Out of 13 films with (11-20) faces, which has an ionisation energy of 5.316 eV, within 0.060 eV? I computed candidates one after another with PBE in VASP. The band gap of every candidate is already known from previous calculations:

```
candidate	crystal structure	film	band gap (eV)
InBPN(11-20)	P3m1	6.8 Å	0.5
ZnHg4Se5(11-20)	R3m	4.4 Å	1.3
ZnCdO2(11-20)	P3m1	3.4 Å	1.5
SnPbTe2(11-20)	R-3m	4.6 Å	0.9
AlGa2Sb2As(11-20)	P3m1	6.5 Å	0.2
BN(11-20)	wurtzite	3.8 Å	2.2
ZnGeSeC(11-20)	R3m	7.1 Å	0.6
LiInTe2(11-20)	P3m1	9.2 Å	1.1
MgO(11-20)	P6_3/mmc	8.8 Å	3.0
Al2CS(11-20)	R3m	3.5 Å	1.9
Na3I2Cl(11-20)	P-3m1	4.4 Å	3.6
LuAlO3(11-20)	R3c	10.5 Å	3.7
Y2SO2(11-20)	P-3m1	3.8 Å	2.7
```

Going by past results for films with (11-20) faces, those with a larger band gap mostly show a higher ionisation energy, and the candidate is chosen accordingly.

Starting with Y2SO2(11-20): 4.995 eV.

Too low. A larger band gap should help, so the next candidate is Na3I2Cl(11-20), with a band gap of 3.6 eV. It gives 5.955 eV.

Linear estimate: the target sits at a band gap near 3.0 eV. Of the remaining candidates, MgO(11-20) (3.0 eV) is closest, giving 5.277 eV.

So this one matches 5.316 eV, and the search ends here.